**A target estimated Vickers hardness among crystals that contain tin**

The search asks which of 12 crystals that contain tin has an estimated Vickers hardness of 4.4 GPa, within 0.1 GPa. The estimated Vickers hardness is calculated with GFN1-xTB in tblite, one candidate at a time.

Values of the bulk modulus for all candidates, taken from earlier calculations, appear in the following table.

<table>
<tr><th>candidate</th><th>structure</th><th>bulk modulus (GPa)</th></tr>
<tr><td>Si6SnC</td><td>R3m</td><td>97.8</td></tr>
<tr><td>SiGe2Sn3</td><td>Cm</td><td>66.2</td></tr>
<tr><td>SiGe8Sn3</td><td>P31m</td><td>65.8</td></tr>
<tr><td>Si5Ge2Sn2C</td><td>Cm</td><td>88.3</td></tr>
<tr><td>Si5Sn3</td><td>P3m1</td><td>66.0</td></tr>
<tr><td>Si9GeSn6</td><td>R3m</td><td>59.5</td></tr>
<tr><td>Si2Ge2Sn</td><td>R3m</td><td>68.1</td></tr>
<tr><td>Si7GeSn2</td><td>R3m</td><td>70.9</td></tr>
<tr><td>Si3SnC4</td><td>Pmm2</td><td>192.6</td></tr>
<tr><td>Si5Ge3Sn2</td><td>Cm</td><td>78.0</td></tr>
<tr><td>Ge3Sn</td><td>Cm</td><td>67.8</td></tr>
<tr><td>Si4Ge5Sn</td><td>Cm</td><td>74.8</td></tr>
</table>

Earlier results for crystals that contain tin show that those with a higher bulk modulus mostly have a higher estimated Vickers hardness, and this guided the choice of candidates.

The search begins with Si6SnC, and the calculation gives 4.7 GPa. That result is too high, so the next candidate is a crystal with a lower bulk modulus: Si5Ge2Sn2C, whose bulk modulus is 88.3 GPa. It gives 5.4 GPa. The result for Si5Ge2Sn2C moved away from the target, against the rule of thumb, which shows that the bulk modulus is not all that matters. The search continues from here. Being above the target, this calls for a lower bulk modulus. The next candidate is therefore Si5Ge3Sn2, whose bulk modulus of 78.0 GPa leads to 5.3 GPa. Since the value lies above the target, the search moves to a lower bulk modulus and takes Si7GeSn2 (70.9 GPa), which yields 4.4 GPa. That result matches the target of 4.4 GPa, so this crystal is the one that was sought.